### Search over strain along [001] under uniaxial stress for the density of BiClO (P4/nmm)

For BiClO (P4/nmm), the strain along [001] under uniaxial stress giving a density of 8.11 g/cm³, within 0.01 g/cm³, was sought. The runs used LDA in SIESTA. Runs were available for -2, -1, 0, +1 and +2 %, and only for these.

The first run, at 0 %, gave 8.15 g/cm³. The result up to this point was too high, and stretching a crystal usually lowers its density. The search accordingly moved to +1 %, where the value was 8.11 g/cm³. This result, 8.11 g/cm³ at +1 %, met the target, and the search stopped after two runs.